A minimum direct gap of 0.370 eV, within 0.020 eV, is targeted for Ga2TeSe (P-6m2) by varying the biaxial strain in the (0001) plane. All runs were made in VASP with PBE+D3(BJ). Calculations can be carried out at -3, -2, -1 and 0 % only.

Starting at -3 %, the result is 0.585 eV. The first run was made at an extreme of the available settings, and its result was too high. Only settings on one side therefore remain, so -2 % was tried next. This gave 0.577 eV. Moving in the same direction, a run at -1 % was made, since the last step did not go far enough. It yields 0.366 eV. This falls within the tolerance, so the search is complete after three runs. An interpolation between the calculated points places exactly 0.370 eV at roughly -1.02 %.